We want the share of Mn replaced by V at which Mn2AlB2 (Cmmm) has a density of 5.4 g/cm³, within 0.1 g/cm³. To find it, runs are made with r2SCAN in VASP. The choice of settings is limited to 0, 25, 50, 75 and 100 %, and no further values can be calculated.

At 0 %, the starting point, the result is 5.9 g/cm³. With the first setting already at the limit of the range and its result too high, every remaining candidate lies on one side. Next in line is 50 %, with a result of 5.4 g/cm³. This is within the tolerance of the target, and the search is complete.